## Finding the strain along [110] under uniaxial stress that gives MnFe6Pt (P4/mmm) a target transverse strain

At what strain along [110] under uniaxial stress does the transverse strain of MnFe6Pt (P4/mmm) reach -0.454 %, within 0.040 %? We answer this with PET-OMat-S calculations in UPET 0.3.1. The settings open to us are limited to -1, -0.5, +0.5 and +1 %.

At -1 % the result is 0.380 %.

The value so far is too high. Since a crystal that is stretched in one direction usually shrinks across it, the next run uses -0.5 %, which gives 0.178 %.

The last two points, joined by a straight line, meet the target at about +1.06 %. We used +1 %, the nearest setting, which gives -0.426 %.

That falls within the tolerance, which ends the search after three runs.